## Choice of biaxial strain in the (001) plane for a set mean nearest-neighbour distance of SiGeSn2O8 (Imm2)

The question is at which biaxial strain in the (001) plane the mean nearest-neighbour distance of SiGeSn2O8 (Imm2) reaches 1.8510 Å, within 0.0020 Å. Calculations with SevenNet-l3i5+D3(BJ) in SevenNet answer it. The permitted settings are -3.6, -2.4, -1.2 and 0 %. Runs at other settings are not possible.

A first calculation at 0 % yields 1.8683 Å. The value so far is too high. It is known that stretching a crystal usually moves its atoms apart. The next setting is chosen on the side this points to. That setting is -2.4 %. It gives 1.8554 Å. Drawing a straight line through the last two results gives about -3.2 %. The closest setting available is -3.6 %. It yields 1.8470 Å. Between -3.6 % and -2.4 % there is no further setting. Their results enclose the target of 1.8510 Å. Each misses the tolerance. The best available result is 1.8470 Å, from -3.6 %. Interpolating linearly gives about -3.0 % for the target.

The table below lists all runs in the order in which they were made.

```
strain (%),mean nearest-neighbour distance (Å)
0,1.8683
-2.4,1.8554
-3.6,1.8470
```